The question here is at which biaxial strain in the (0001) plane the in-plane stress of Hf3N2 (R-3m) reaches -9.596 GPa, to within 0.900 GPa. We answer it with PBEsol calculations in the unnamed plane-wave code. Only the settings -2, -1, +1 and +2 % are available for runs.

The search begins with a run at -1 %, giving -4.584 GPa. As more stretching needs more tensile stress, and the result so far is too high, -2 % is tried next. It yields -9.554 GPa. The result lies within the tolerance, which ends the search after two runs.